# Finding the biaxial strain in the (110) plane at which WO3 (P4/nmm) reaches a target density

For WO3 (P4/nmm), the aim is to find the biaxial strain in the (110) plane at which the density comes to 6.72 g/cm³, within 0.02 g/cm³, using PBE calculations in VASP. Within this work, runs are possible at -3, -2, -1 and 0 % and at no other settings.

Starting at −3 %, the calculation gives 7.10 g/cm³. It is known that stretching a crystal usually lowers its density. With the present value too high, the next run therefore uses −1 %, which yields 6.83 g/cm³. From a straight line through the last two points, about −0.2 % should reach the target. Running at the nearest setting, 0 %, gives 6.71 g/cm³. Since this result is close enough to the target of 6.72 g/cm³, the search ends.

Gathered here, in order of execution, are all the runs discussed in the preceding paragraphs.

```
strain (%)  density (g/cm³)
−3                     7.10
−1                     6.83
0                      6.71
```